**Screening of tin-doped crystals for a target substitution energy**

This section searches 12 tin-doped crystals for a substitution energy of 4.765 eV, within 0.200 eV. Calculations are done individually with UPET 0.3.1, using PET-MAD-S 1.6. Values of distance to the site's neighbours for each candidate, from earlier calculations, are listed below.

| candidate | crystal structure | defect | mean distance to neighbours (Å) |
|---|---|---|---|
| GaInSb2 | R3m | Sn-doped, cell of 28 atoms | 2.82 |
| YSc2InN4 | I4/mmm | Sn-doped, cell of 32 atoms | 2.30 |
| Sc3In2N5 | C2/m | Sn-doped, cell of 30 atoms | 2.23 |
| Y2ScInN4 | I-4m2 | Sn-doped, cell of 32 atoms | 2.31 |
| Ga6In2Sb3As5 | P3m1 | Sn-doped, cell of 48 atoms | 2.70 |
| ZrHf2Ti2N5 | C2/m | Sn-doped, cell of 30 atoms | 2.23 |
| Al2InP3 | P3m1 | Sn-doped, −2.4% biaxial strain in the (0001) plane, cell of 24 atoms | 2.48 |
| Mg4Ag3Au | Im-3m | Sn-doped, cell of 32 atoms | 2.93 |
| Al3In | I4/mmm | Sn-doped, cell of 32 atoms | 3.07 |
| Al3Ga2P5 | Imm2 | Sn-doped, cell of 30 atoms | 2.50 |
| Ga3InSb4 | P-43m | Sn-doped, cell of 32 atoms | 2.84 |
| Al4Ga2P3N3 | P3m1 | Sn-doped, cell of 48 atoms | 2.54 |

In earlier results for tin-doped crystals, distance to the site's neighbours and substitution energy mostly change in opposite directions. Candidates are chosen accordingly. Sn-doped Al3In is calculated first and gives 0.525 eV. Since the value is below the target, Sn-doped Al2InP3 is chosen next for its smaller distance to the site's neighbours of 2.48 Å. It yields 0.717 eV. Below target. Next is Sn-doped Sc3In2N5, with a smaller distance to the site's neighbours (2.23 Å). Result: 4.877 eV. With this result the target of 4.765 eV is met. This is the crystal sought.